The band gap of crystals that contain gallium and the search for a given value

Which of 11 crystals that contain gallium has a band gap of 1.975 eV, within 0.100 eV? To find out, I calculated the band gap of the candidates one at a time with LAK in VASP. The crystal structures had been relaxed beforehand with r2SCAN.

The known values of mean atomic mass for the candidates are these:

```
candidate    structure  mean atomic mass (u)
NbGaO4            P2/c                  37.8
GaInN2            R-3m                  53.1
ScAlGa3InN6         R3                  40.0
Ga7Pd3           Im-3m                  80.7
AlGa3O6            R-3                  33.2
GaAuTe2          I-42d                 130.5
Ga5InSbAs5        P3m1                  80.0
Al2Ga2SbN3          Pm                  44.6
GaInP2          Pmn2_1                  61.6
GaInSb2         P4/mmm                 107.0
AlGaCu2O4         Imm2                  36.0
```

In earlier results for crystals that contain gallium, the mean atomic masses and band gaps mostly move in opposite directions, a higher mean atomic mass going with a smaller band gap. I used this when choosing among the candidates. Starting with Al2Ga2SbN3, I obtained a band gap of 0.000 eV. That is too low, so I took a crystal with a lower mean atomic mass next: AlGaCu2O4, with a mean atomic mass of 36.0 u. It gave 1.953 eV. That result identifies the crystal I was looking for, and no further candidates were examined.